Among 9 crystals that contain platinum, the search looks for one with a mean nearest-neighbour distance of 2.6321 Å, within 0.0200 Å. Each candidate is calculated separately with MACE-MPA-0 in MACE. Already known for every candidate is the mean atomic mass, listed here:

```
candidate,mean atomic mass (u)
HgPt (P4/mmm),197.8
NiPt (P2),126.9
BaPt4Si4 (I4/m),114.4
BaSrPt2O6 (P-6m2),71.1
CoPdPt2Si2Ge2 (I4mm),94.6
PtSiSnC (P3m1),88.5
PdPt (R-3m),150.8
FeNiPt (Imm2),103.2
TiPtRu3Si5 (P4mm),68.7
```

In crystals that contain platinum, the mean nearest-neighbour distance is mostly larger when the mean atomic mass is higher, as earlier results show. The search uses this trend to pick candidates. For PtSiSnC, the first candidate, the result is 2.1675 Å. To raise the result, the search moves to a higher mean atomic mass, choosing PdPt (150.8 u). Its result is 2.7878 Å. From the last two results, a linear estimate puts the target at about 135.2 u in mean atomic mass. Among those left, NiPt is nearest at 126.9 u, and its result is 2.6213 Å. This crystal meets the target of 2.6321 Å, found after three runs.